Search across 10 films that contain oxygen. Target ionisation energy: 7.82 eV ± 0.20 eV. Each candidate is run with RPBE in VASP. Geometry came from a prior PBE relaxation. For each candidate, band gap is already known from earlier calculations:

| candidate | crystal structure | film | band gap (eV) |
|---|---|---|---|
| ZnO(110) | zinc blende | 8.2 Å | 1.3 |
| SiGeO4(100) | Cmmm | 15.3 Å | 2.6 |
| SiO2(110) | rutile | 12.0 Å | 3.8 |
| ZrHfO4(010) | Pc | 15.9 Å | 3.8 |
| PbAs2O6(11-20) | P-31m | 7.5 Å | 2.9 |
| YIn3O6(0001) | – | 10 Å, Y at the surface | 1.8 |
| CuBiSeO(100) | P4/nmm | 4.0 Å | 0.5 |
| HfTiO4(001) | P2/c | 10.3 Å | 2.2 |
| TiSiO4(110) | I4_1md | 6.6 Å | 2.1 |
| HfO2(100) | P4_2/nmc | 7.2 Å | 3.7 |

Earlier results for films that contain oxygen show that a larger band gap mostly comes with a higher ionisation energy. This guides the choice of candidate.

The first crystal calculated is CuBiSeO(100), with an ionisation energy of 3.78 eV.

This lies below the target. A crystal with a larger band gap is tried next: HfO2(100), at 3.7 eV. The result is 5.69 eV.

Result too low. Next candidate SiO2(110), band gap 3.8 eV, larger than before. Result 7.85 eV.

The result is close enough to 7.82 eV, so this crystal is the one. Search finished.